The question here: at what share of S replaced by Se does the band gap of Na2S (antifluorite) reach 3.17 eV, within 0.03 eV? We answer it with HSE06@PBE calculations in GPAW. Before these calculations, the crystal structures were relaxed with a different method, PBEsol. Only the settings 0, 25, 50, 75 and 100 % can actually be computed here.

Our first calculation is at 25 %, and it gives 3.33 eV. This lies above the target. To see which way the value moves, we run at 50 % as well and get 3.17 eV. That meets the target, so we stop after two runs.